We look for the strain along [110] under uniaxial stress at which the volume per atom of InAs (zinc blende) reaches 27.98 Å³ within 0.02 Å³, and answer this with N12 calculations in VASP. Only the settings -2.25, -1.5, -0.75 and 0 % are open to calculation.

We start at 0 % and obtain 28.11 Å³. The value so far is too high. Since stretching a crystal usually gives it more volume, the next run moves to -0.75 %, which gives 28.02 Å³.

Continuing in the same direction, we calculate at -1.5 % and get 27.92 Å³. The search ends without a match. Between -1.5 % and -0.75 % the results pass 27.98 Å³, but neither is close enough. The best of them is -0.75 %, which gives 28.02 Å³. Interpolating linearly between the two results gives roughly -1.05 % for the target.